Target: an in-plane stress of 1.347 GPa ± 0.200 GPa for CrCuF4 (Cmmm). The setting varied is biaxial strain in the (001) plane, and each run is a PBE calculation in GPAW. The available settings are limited to -2.4, -1.2, +1.2 and +2.4 %.

The first run, at +1.2 %, gives 0.682 GPa.

The value so far is too low. Since more stretching needs more tensile stress, the next run used +2.4 %, which gave 1.473 GPa. As this is close enough to the target of 1.347 GPa, no further runs were needed.